**YSc5N6 (C2/m): locating a target formation energy as a function of share of Sc replaced by Al**

The share of Sc replaced by Al at which the formation energy of YSc5N6 (C2/m) reaches -1.237 eV/atom, within 0.030 eV/atom, is determined from PBE calculations performed with VASP. Runs could be performed at 0, 20, 60, 80 and 100 % only.

At 100 %, a value of -1.142 eV/atom is obtained. The value from the first run at an extreme setting was found to be too high, which left settings on one side only. 60 % was taken next and gave -1.331 eV/atom. From a straight line through the two most recent results, the target is expected at about 80 %. At 80 %, the nearest available setting, -1.218 eV/atom is obtained. With this value, the target of -1.237 eV/atom is reached within the tolerance after three runs, and the search was stopped.